Share of Cu replaced by Ag and the lattice parameter c of CuScO2 (R-3m)

The target is a lattice parameter c of 17.59 Å for CuScO2 (R-3m), within 0.09 Å. To find the share of Cu replaced by Ag that gives it, runs with MACE-MPA-0 in MACE were made. Only the following settings are available for the runs: 0, 25, 50, 75 and 100 %.

The first run, at 50 %, gives 18.00 Å. The result exceeds the target. To find which way to move, a second run is made at 75 %, with 18.45 Å. According to a straight line through the last two runs, about 27 % should meet the target. The run at 25 %, the closest setting, gives 17.55 Å. Since the result falls within the tolerance of the target, the search ends.

For reference, the complete set of runs is tabulated here in chronological order.

```
share replaced (%)  c (Å)
50                  18.00
75                  18.45
25                  17.55
```